Selecting among chlorine-doped crystals a crystal with a prescribed substitution energy

Among 10 chlorine-doped crystals, one is sought whose substitution energy equals 2.0 eV within 0.1 eV. The candidates are calculated one after the other with PBEsol in VASP 6.6.1.

The distance to the site's neighbours of each candidate is known from earlier calculations and is listed below.

<table>
<tr><th>candidate</th><th>crystal structure</th><th>defect</th><th>mean distance to neighbours (Å)</th></tr>
<tr><td>Cs6ZnSnS6</td><td>Cm</td><td>Cl-doped, cell of 28 atoms</td><td>2.835</td></tr>
<tr><td>In2TeSe</td><td>R-3m</td><td>Cl-doped, cell of 28 atoms</td><td>3.059</td></tr>
<tr><td>ZrHfC2</td><td>R-3m</td><td>Cl-doped, cell of 28 atoms</td><td>2.520</td></tr>
<tr><td>RbTlO</td><td>P4/nmm</td><td>Cl-doped, cell of 24 atoms</td><td>2.710</td></tr>
<tr><td>KLaTi2O6</td><td>P4/mmm</td><td>Cl-doped, cell of 40 atoms</td><td>2.306</td></tr>
<tr><td>NaInS2</td><td>R-3m</td><td>Cl-doped, cell of 28 atoms</td><td>2.865</td></tr>
<tr><td>CuAgS</td><td>Pnma</td><td>Cl-doped, cell of 24 atoms</td><td>2.688</td></tr>
<tr><td>Zn6TeSe3S2</td><td>Pm</td><td>Cl-doped, cell of 24 atoms</td><td>2.582</td></tr>
<tr><td>Na2Zn2O3</td><td>P4_32_12</td><td>Cl-doped, cell of 28 atoms</td><td>2.370</td></tr>
<tr><td>FeF3</td><td>R-3c</td><td>Cl-doped, cell of 32 atoms</td><td>2.276</td></tr>
</table>

The choice is guided by earlier results for chlorine-doped crystals: where the distance to the site's neighbours is larger, the substitution energy mostly takes a smaller value.

Starting with Cl-doped FeF3, the calculated substitution energy is 2.3 eV.

Since the value is too high, a candidate with a larger distance to the site's neighbours is chosen, namely Cl-doped KLaTi2O6 (2.306 Å). The calculation gives 3.2 eV.

Against the rule of thumb, the result for Cl-doped KLaTi2O6 lies further from the target. Evidently the distance to the site's neighbours does not account for everything, and the search goes on. Since the value is too high, a candidate with a larger distance to the site's neighbours is chosen, namely Cl-doped ZrHfC2 (2.520 Å). The calculation gives 0.0 eV.

A straight line through the last two results puts the target at a distance to the site's neighbours of about 2.386 Å. Of the crystals left, Cl-doped Na2Zn2O3 comes nearest, with 2.370 Å. It gives 2.0 eV.

The search is thus complete: this crystal meets the requirement within the tolerance.